Tuning the minimum direct gap of AlB2N3 (C2/m) through the pressure

The task was to set the pressure so that AlB2N3 (C2/m) had a minimum direct gap of 2.97 eV, within 0.01 eV. Calculations with rev-vdW-DF2 in VASP 6.6.1 answered it. The answer had to come from runs at 0, 0.5, 1 and 1.5 GPa. Those were the only settings allowed.

We started at 0.5 GPa. The result was 2.93 eV. This was too low. With one run only, the direction was unknown. A run at 1.5 GPa gave 3.01 eV. Fitting a straight line to the last two points gave about 1.00 GPa. At 1 GPa, the nearest available setting, the value was 2.97 eV. With 2.97 eV at 1 GPa, the target was met. In total we made three runs.